The question addressed was which of 13 films that contain carbon attains an ionisation energy of 6.0 eV, within 0.1 eV. The ionisation energy was calculated successively for single candidates, using PBEsol with the unnamed plane-wave code.

From earlier calculations, the following values of band gap are available for the candidates.

| candidate | crystal structure | film | band gap (eV) |
|---|---|---|---|
| KCSN(010) | Pbcm | 9.9 Å | 4.2 |
| Hf2TiSi3C6(11-20) | – | 10 Å, Ti at the surface | 0.6 |
| Mg2C(111) | antifluorite | 12.5 Å | 0.7 |
| Si2GeSnC2(100) | I-4m2 | 3.5 Å | 0.2 |
| Si5Ge4C(100) | Imm2 | 3.7 Å | 0.7 |
| KSrCO3F(11-20) | P-6m2 | 10.5 Å | 3.8 |
| Si4GeC(11-20) | P3m1 | 3.6 Å | 0.6 |
| SiC2(11-20) | P3m1 | 5.9 Å | 0.4 |
| MgCN2(11-20) | P6_3/mmc | 8.1 Å | 3.1 |
| K2PtC2(11-20) | P-3m1 | 7.6 Å | 0.3 |
| SiC(100) | C2/m | 10.0 Å | 0.6 |
| GeSn5C4(11-20) | R3m | 3.7 Å | 0.7 |
| Si3GeSn2C4(11-20) | R3m | 3.4 Å | 0.8 |

Since, for films that contain carbon, a larger band gap has mostly been accompanied by a higher ionisation energy in earlier results, candidates are chosen with this in view.

1. The first candidate was SiC2(11-20), for which an ionisation energy of 5.1 eV was obtained.
2. The value falls short of the target. Accordingly, Mg2C(111), whose band gap is larger at 0.7 eV, was calculated next and yielded 3.0 eV.
3. Against expectation, the value for Mg2C(111) lies further from the target. Evidently the band gap does not determine the outcome alone. The search was continued. Since the last result was too low, a candidate with a larger band gap was taken. For KSrCO3F(11-20) (3.8 eV), 5.5 eV was obtained.
4. A result below the target was obtained, so KCSN(010) was selected, having a larger band gap of 4.2 eV. The calculation gave 6.0 eV.

This crystal meets the tolerance and is recorded as the result of the search, which required four runs.